The question here is which of 11 crystals of space group Pmn2_1 has a maximum zone-centre phonon frequency without LO shift of 616.8 cm⁻¹ to within 30.0 cm⁻¹. We calculate the maximum zone-centre phonon frequency without LO shift candidate by candidate with MACE-MPA-0, using MACE.

The following table collects the mean nearest-neighbour distance for each candidate, as obtained in earlier calculations.

| candidate | mean nearest-neighbour distance (Å) |
|---|---|
| ZrIr2MoSi2 | 2.5018 |
| LaTi2AlO6 | 1.9470 |
| PdPtSn2 | 2.6998 |
| SrMgB8 | 1.8840 |
| HfPtSi2 | 2.5845 |
| ZrPtSi2 | 2.5790 |
| TiWO5 | 1.8451 |
| TiPtSi2 | 2.5236 |
| TiTaCo2Si2 | 2.3965 |
| OsTeSe | 2.5335 |
| MoSiGe | 2.5606 |

In earlier results for crystals of space group Pmn2_1, candidates with a larger mean nearest-neighbour distance mostly had a lower maximum zone-centre phonon frequency without LO shift, so we let the mean nearest-neighbour distance steer the search.

The search starts with OsTeSe, which gives 228.2 cm⁻¹.

The value lies below the target, so we move to LaTi2AlO6, whose smaller mean nearest-neighbour distance of 1.9470 Å should help. It gives 605.8 cm⁻¹.

With 605.8 cm⁻¹, LaTi2AlO6 lies close enough to 616.8 cm⁻¹, and the search ends after two runs.